## Screening crystals of four elements for a wanted density

We want to find, among 10 crystals of four elements, one with a density of 5.04 g/cm³ (within 0.10 g/cm³). Each candidate is calculated in turn using rSCAN in GPAW.

Here is the mean atomic mass of every candidate, which is already available.

```
candidate    structure  mean atomic mass (u)
Li6AsClO5        F-43m                  17.8
ZnGaInTe4          I-4                 108.6
CuBSeS      I2_12_12_1                  46.3
Ti5NiSi2B         Amm2                  40.6
SrTiAl2O6          R32                  28.5
LuYSi2O7            C2                  39.3
MgH4Cl2O2         C2/m                  14.6
Ca2ScTaO6        Fm-3m                  40.2
GaIn2Sb2As        P3m1                 103.0
LaScTa2O8          I-4                  56.1
```

For crystals of four elements, earlier results show that those with a higher mean atomic mass mostly have a higher density. That helps decide which candidate to try next.

First up is ZnGaInTe4, and its density is 5.60 g/cm³. Since the result is too high, I moved to a crystal with a lower mean atomic mass, namely GaIn2Sb2As (103.0 u), which gives 5.55 g/cm³. Too high, so the next choice is LaScTa2O8, whose mean atomic mass is lower at 56.1 u. The result is 7.50 g/cm³. The rule of thumb fails for LaScTa2O8, whose result is further off. The mean atomic mass is only part of the picture, so the search continues. Since the result is too high, I moved to a crystal with a lower mean atomic mass, namely MgH4Cl2O2 (14.6 u), which gives 1.94 g/cm³. A straight line through the last two results puts the target at a mean atomic mass of about 37.7 u. Of the remaining candidates, LuYSi2O7 is closest, at 39.3 u, and it gives 5.10 g/cm³. With this result the crystal counts as a match for 5.04 g/cm³, and no further candidates need to be checked.